Identifying films that contain lead with a target electron affinity

This study searches 9 films that contain lead for an electron affinity of 3.183 eV within 0.090 eV. Each candidate is evaluated in turn with PBE0@PBE as implemented in GPAW. The calculations employ structures relaxed in advance with PBE.

For each candidate, the band gap is already available from earlier calculations and is reported below.

```
candidate        crystal structure    film  band gap (eV)
PbTe(110)                rock salt  11.6 Å            1.3
SnPbTeS(11-20)                 R3m   8.8 Å            2.1
Pb2SeS(11-20)                 R-3m   8.6 Å            2.5
CaPbO2(100)                   Pmma   4.9 Å            3.8
SnPb2SeS2(010)                  Cm   6.4 Å            1.7
CdPbSeS(11-20)                 R3m   8.5 Å            3.2
Ca2PbF6(10-10)               P-3m1   7.0 Å            6.8
Cs2PbCl6(111)                Fm-3m  18.8 Å            3.4
Pb6Te2SeS3(110)               P2/m   3.8 Å            1.7
```

Previous results for films that contain lead reveal an inverse correlation: those with a larger band gap mostly exhibit a smaller electron affinity. This informs the order of evaluation.

The initial calculation, for SnPb2SeS2(010), returns an electron affinity of 3.361 eV. Since the result lies above the target, the next candidate should have a larger band gap. The choice is SnPbTeS(11-20) (2.1 eV), giving 3.132 eV. This crystal thus satisfies the target, and the search ends after two runs in total.